Screening crystals of four elements for maximum zone-centre phonon frequency without LO shift

This section identifies which of 15 crystals of four elements has a maximum zone-centre phonon frequency without LO shift of 676 cm⁻¹, within 20 cm⁻¹. The maximum zone-centre phonon frequency without LO shift is calculated for one candidate at a time with PET-OMat-S in UPET 0.3.1. Values of volume per atom for the candidates, obtained in earlier calculations, are collected in the table below.

```
candidate            volume per atom (Å³)
YSc3In3N7 (I4mm)                    12.68
K2AuPCl6 (Fm-3m)                    26.43
NbVMoO6 (Cm)                        12.50
Sc6Cr2CN (Fm-3m)                    17.97
CoCu2SiTe4 (I-42m)                  26.31
In6CoCu2Pd3 (P2/m)                  19.80
YSc2GaN4 (Imm2)                     12.13
Ni3Pd3Si2Ge (Pm)                    13.19
In2GeTe2S2 (Imm2)                   27.00
CoCu2PbSe4 (I-42m)                  23.64
Li2TaAsO6 (R-3)                      9.89
Rb2LuTlCl6 (P4/mmm)                 36.72
InAg2BiSb2 (R3m)                    27.53
Sr2CoIrO6 (I4/m)                    12.63
NaSr2SiI (P4mm)                     43.96
```

Earlier calculations on crystals of four elements indicate that volume per atom and maximum zone-centre phonon frequency without LO shift mostly move in opposite directions: a larger volume per atom usually accompanies a lower maximum zone-centre phonon frequency without LO shift. The candidates are chosen accordingly. The initial calculation, for In6CoCu2Pd3, yields 232 cm⁻¹. The value lies below the target. The search therefore moves to Li2TaAsO6, with a smaller volume per atom of 9.89 Å³, and obtains 844 cm⁻¹. Following a straight line through the two most recent results leads to a volume per atom near 12.61 Å³. The next candidate is therefore Sr2CoIrO6, at 12.63 Å³, giving 683 cm⁻¹. This crystal is therefore the one sought, and the search ends.